The target is a mean nearest-neighbour distance of 2.133 Å for ScIn2N3 (Cc), within 0.010 Å, and the setting to find is the share of In replaced by Al. The runs used MACE-MPA-0 in MACE. The available settings for runs are 0, 25, 50, 75 and 100 %, and no others.

At 50 %, the first run gives 1.979 Å. Too low. One point does not tell which way to move, so the next run is at 25 % and gives 2.032 Å. Right direction, too short a step. Going further, to 0 %, gives 2.131 Å. The result is within the tolerance. The search is finished after three runs.